Calculations with r2SCAN in the unnamed plane-wave code were run on one candidate at a time to find which of 13 gallium-doped crystals had a change in volume per atom of -0.9 %, within 0.1 %. The following values of distance to the site's neighbours, one per candidate, came from earlier calculations.

| candidate | crystal structure | defect | mean distance to neighbours (Å) |
|---|---|---|---|
| FeSi | CsCl type | Ga-doped, cell of 32 atoms | 2.4091 |
| CaTiGeO5 | C2/c | Ga-doped, cell of 32 atoms | 1.8320 |
| Si3SnO8 | Immm | Ga-doped, cell of 48 atoms | 1.9509 |
| CuSn2Sb3 | Cc | Ga-doped, cell of 36 atoms | 2.6899 |
| NaPt3B | P6/mmm | Ga-doped, cell of 30 atoms | 2.4064 |
| AlFeCo2 | Heusler | Ga-doped, cell of 32 atoms | 2.4552 |
| ZnCdSeS | P3m1 | Ga-doped, cell of 36 atoms | 2.5434 |
| In2Si2O7 | Fd-3m | Ga-doped, cell of 44 atoms | 1.9603 |
| MgZn3O4 | Cm | Ga-doped, −2.4% biaxial strain in the (11-20) plane, cell of 32 atoms | 1.8752 |
| TaGe2 | P6_222 | Ga-doped, cell of 27 atoms | 2.7843 |
| Zr2InC | P6_3/mmc | Ga-doped, cell of 32 atoms | 3.2424 |
| Si2Ge | Cm | Ga-doped, cell of 24 atoms | 2.4052 |
| Mg4NiO5 | C2/m | Ga-doped, cell of 50 atoms | 2.0266 |

Among gallium-doped crystals, a larger distance to the site's neighbours had mostly gone with a smaller change in volume per atom in earlier results, and the choice was guided by this. For the first candidate, Ga-doped Si3SnO8, the calculated change in volume per atom was 1.8 %. The result was above the target, so the next candidate had a larger distance to the site's neighbours. This was Ga-doped TaGe2 (2.7843 Å), which gave -0.1 %. The last two results, joined by a straight line, suggested a distance to the site's neighbours of about 3.1352 Å. The next run was therefore for Ga-doped Zr2InC, at 3.2424 Å, and gave -0.9 %. The tolerance was met with this crystal, and the search ended.